Selecting from crystals of space group R3m that contain phosphorus by minimum direct gap

Goal: among 15 crystals of space group R3m that contain phosphorus, find one with a minimum direct gap of 0.94 eV within 0.08 eV. Each candidate is calculated in turn with G0W0@PBE using VASP 6.6.1. Geometries come from an earlier relaxation with PBE.

Each candidate's mean atomic mass is known in advance and listed below.

| candidate | mean atomic mass (u) |
|---|---|
| Ga3InP4 | 56 |
| AlInAsP | 62 |
| AlInP2 | 51 |
| Al5As2P3 | 38 |
| Zr2Co2SbP | 76 |
| AlGaSbP | 62 |
| GaInP2 | 62 |
| Ti2AlPt2P | 91 |
| Ti2InNi2P | 60 |
| Al4As3P | 45 |
| Ga5As2P3 | 59 |
| Ti2AlPd2P | 61 |
| Ti2AlNi2P | 45 |
| B2PN | 17 |
| Ga4As3P | 67 |

The choice is guided by earlier results for crystals of space group R3m that contain phosphorus: where the mean atomic mass is higher, the minimum direct gap is mostly smaller.

For B2PN, the first candidate, the minimum direct gap is 2.38 eV.

That is too high, so a crystal with a higher mean atomic mass is next: AlInP2, whose mean atomic mass is 51 u. It gives 2.15 eV.

Since the result exceeds the target, Zr2Co2SbP follows, with a higher mean atomic mass of 76 u, and yields 1.36 eV.

Drawing a straight line through the last two points suggests a mean atomic mass of roughly 89 u, so Ti2AlPt2P (91 u) is next. It gives 0.91 eV.

This crystal is the one sought, matching 0.94 eV. The search ends after four runs.